This section asks which of 8 crystals of space group R3m reaches a transverse speed of sound of 2.49 km/s, to within 0.04 km/s. Candidates are calculated one by one with Stillinger-Weber in LAMMPS. The volume per atom of each candidate is known from earlier calculations. The following table lists these values.

| candidate | volume per atom (Å³) |
|---|---|
| HgZnTe2 | 30.88 |
| Zn2Cd3Se2S3 | 24.02 |
| Cd3Hg2Se3S2 | 26.65 |
| ZnHg4S5 | 23.95 |
| Zn2Hg2SeS3 | 23.13 |
| Zn2Cd5Se6S | 25.75 |
| Cd2Hg5Se7 | 28.01 |
| Zn5Te2Se2S | 24.58 |

Among crystals of space group R3m, a larger volume per atom mostly goes with a lower transverse speed of sound, as earlier results show. The search uses this to choose the next candidate.

The first candidate, HgZnTe2, gives 1.56 km/s. A result that is too low calls for a smaller volume per atom. The candidate Zn2Cd3Se2S3 has 24.02 Å³. It yields 2.78 km/s. A straight line through the last two points indicates a volume per atom of about 25.65 Å³, and Zn2Cd5Se6S, whose volume per atom of 25.75 Å³ is the nearest among the rest, returns 2.39 km/s. A straight line through the last two results puts the target at a volume per atom of about 25.31 Å³. Of the crystals left, Zn5Te2Se2S comes nearest (24.58 Å³) and gives 2.61 km/s. The four runs did not yield a crystal that meets the target of 2.49 km/s. On the basis of the results and the search rule, such a crystal would have a volume per atom between 24.58 Å³ and 25.75 Å³. There is no remaining candidate in that range. The closest value obtained was 2.39 km/s, for Zn2Cd5Se6S.